Which of 14 crystals of space group Imm2 has a mean nearest-neighbour distance of 2.7963 Å within 0.0200 Å? Mean nearest-neighbour distance is calculated one candidate at a time with PBEsol in GPAW. Already known mean atomic mass per candidate:

| candidate | mean atomic mass (u) |
|---|---|
| ZnHg2Te2S | 125.6 |
| ReMoTe2S2 | 100.2 |
| Mg2Hg3Te5 | 128.8 |
| KLiGe2 | 47.8 |
| BaSrZr2O6 | 50.3 |
| In5SbAs4 | 99.6 |
| Si3Ge5Sn2 | 68.5 |
| TaNbAs2 | 105.9 |
| Al5As2P3 | 37.8 |
| ZrHf2TiVN5 | 61.7 |
| Ge4Sn | 81.8 |
| In5Sb2As3 | 104.2 |
| Nb2PbS | 106.3 |
| Ge2Sn3C | 85.6 |

The search is guided by earlier results for crystals of space group Imm2: where the mean atomic mass is higher, the mean nearest-neighbour distance is mostly larger as well.

1. First candidate: Al5As2P3, 2.3890 Å.
2. Since the result falls short, the next pick has a higher mean atomic mass: In5SbAs4 at 99.6 u, yielding 2.6463 Å.
3. Since the target is undershot, the next candidate is ZnHg2Te2S, whose mean atomic mass is higher at 125.6 u, and it returns 2.6061 Å.
4. Contrary to the rule of thumb, ZnHg2Te2S moved the result away from the target. Something besides mean atomic mass matters here. The search goes on. Since the result falls short, the next pick has a higher mean atomic mass: Mg2Hg3Te5 at 128.8 u, yielding 2.7955 Å.

Match found after four runs: this crystal meets 2.7963 Å within tolerance.